## Screening crystals that contain titanium by shear modulus

The aim was to find, among 10 crystals that contain titanium, one whose shear modulus is 90 GPa to within 3 GPa, calculating candidates one after another with MACE-MPA-0 in MACE 0.3.16.

The volume per atom of every candidate is available from earlier calculations and is collected here.

| candidate | structure | volume per atom (Å³) |
|---|---|---|
| Ba3Zr2TiO9 | P4/mmm | 14.69 |
| CaTiAl2O6 | P4/mmm | 9.79 |
| Ti2SnPbO6 | Fm-3m | 12.39 |
| TiC | rock salt | 10.17 |
| HfTiCrN3 | Imm2 | 10.01 |
| Ti2Co3Ir3 | R-3m | 13.35 |
| TiTaAl2 | C2/m | 16.31 |
| HfTi3N4 | Pm-3m | 10.20 |
| Ti2AlGa | Cmmm | 15.87 |
| HfTiNbVO8 | Pmmm | 11.69 |

Earlier results for crystals that contain titanium show that those with a larger volume per atom mostly have a lower shear modulus, which guides the choice among these candidates.

The search began with Ti2AlGa, with a result of 71 GPa.

This is too low, so we turned to a crystal with a smaller volume per atom: Ti2Co3Ir3, whose volume per atom is 13.35 Å³, gives 117 GPa.

A linear estimate from the last two results points to a volume per atom of about 14.83 Å³. Among those left, Ba3Zr2TiO9 (14.69 Å³) is closest, with a result of 90 GPa.

The result falls within the tolerance, so this is the crystal the search was looking for.